My aim was a crystal with a formation energy of -1.7934 eV/atom, within 0.1000 eV/atom, chosen from 14 crystals of space group Imm2. I calculated each candidate's formation energy in turn with LDA in VASP.

Earlier calculations already give the volume per atom of each candidate, and I have collected them in the table below.

\begin{tabular}{lr}
\hline
candidate & volume per atom (Å³) \\
\hline
Ga2InSb3 & 29.67 \\
Al4InSbAs4 & 24.61 \\
Al4GaSb5 & 28.61 \\
Al4GaP5 & 20.06 \\
Sc2GeTe3S & 25.67 \\
SrCuPbO3 & 14.08 \\
Ga2S3 & 20.37 \\
GeSn & 28.20 \\
Ag2Bi2Se3S & 22.72 \\
Ga3AsP2 & 20.40 \\
GaIn2P3 & 22.97 \\
ReWMo2O12 & 13.45 \\
SrCaCuO3 & 12.83 \\
SrCaTa2O6 & 12.32 \\
\hline
\end{tabular}

For crystals of space group Imm2, earlier results show a clear tendency: a larger volume per atom mostly comes with a higher formation energy. I let this guide the choice.

The search opens with Ga2InSb3, whose formation energy turns out to be -0.1014 eV/atom. That is too high, so next comes a crystal with a smaller volume per atom: Al4GaP5, with 20.06 Å³. It gives -0.5650 eV/atom. Since the value is too high, I chose SrCaCuO3, with a volume per atom of 12.83 Å³, which is smaller. The result is -2.4965 eV/atom. Drawing a straight line through the last two results, I expect the target near a volume per atom of 15.46 Å³. The closest candidate left is SrCuPbO3, at 14.08 Å³, which gives -1.7787 eV/atom. That meets the target of -1.7934 eV/atom, so this crystal is the one.